Volume per atom of SiGeSn2O8 (C2) as a function of strain along [100] under uniaxial stress

Task: find the strain along [100] under uniaxial stress at which SiGeSn2O8 (C2) has a volume per atom of 15.54 Å³, within 0.01 Å³. The runs use r2SCAN in VASP 6.6.1. Runs are possible only at -1, -0.5, 0, +0.5 and +1 %.

The first run is at 0 %. It gives 15.62 Å³. So far the value is too high. Since stretching a crystal usually gives it more volume, we move to -1 %. The result is 15.54 Å³. This is within the tolerance. The search ends.